The task is to find, among 9 crystals that contain aluminium, a crystal whose transverse speed of sound is 3.436 km/s within 0.070 km/s. We use optB86b-vdW in VASP and calculate one candidate after the other. We start from the mean nearest-neighbour distance of each candidate, which earlier calculations provide. The values are collected below.

```json
[
  {"candidate": "Al2RhOs", "structure": "Heusler", "mean nearest-neighbour distance (Å)": 2.5962},
  {"candidate": "AlSb", "structure": "zinc blende", "mean nearest-neighbour distance (Å)": 2.6850},
  {"candidate": "Sc3AlN4", "structure": "P-43m", "mean nearest-neighbour distance (Å)": 2.0038},
  {"candidate": "AlCo", "structure": "CsCl type", "mean nearest-neighbour distance (Å)": 2.4555},
  {"candidate": "LiAl2Rh", "structure": "Heusler", "mean nearest-neighbour distance (Å)": 2.6049},
  {"candidate": "AlPt7", "structure": "Fm-3m", "mean nearest-neighbour distance (Å)": 2.7783},
  {"candidate": "ScAlN2", "structure": "P-4m2", "mean nearest-neighbour distance (Å)": 1.9735},
  {"candidate": "AlN", "structure": "zinc blende", "mean nearest-neighbour distance (Å)": 1.9006},
  {"candidate": "Al2Ni", "structure": "antifluorite", "mean nearest-neighbour distance (Å)": 2.4499}
]
```

Earlier results tell us something useful here: among crystals that contain aluminium, the transverse speed of sound is mostly lower when the mean nearest-neighbour distance is larger. The choice of candidates follows this trend.

1. The first candidate is AlN, and its transverse speed of sound comes out as 6.145 km/s.
2. The value is too high, so we choose AlSb, which has a larger mean nearest-neighbour distance of 2.6850 Å. The calculation gives 2.617 km/s.
3. From a linear estimate based on the last two runs, the target should lie at a mean nearest-neighbour distance near 2.5029 Å. The closest candidate left is AlCo, with 2.4555 Å. Its result is 4.255 km/s.
4. Fitting a straight line through the last two results, the target lies near a mean nearest-neighbour distance of 2.5702 Å. So we try Al2RhOs, with a mean nearest-neighbour distance of 2.5962 Å, and obtain 3.432 km/s.

That meets the target of 3.436 km/s within the tolerance, so this is the crystal we wanted.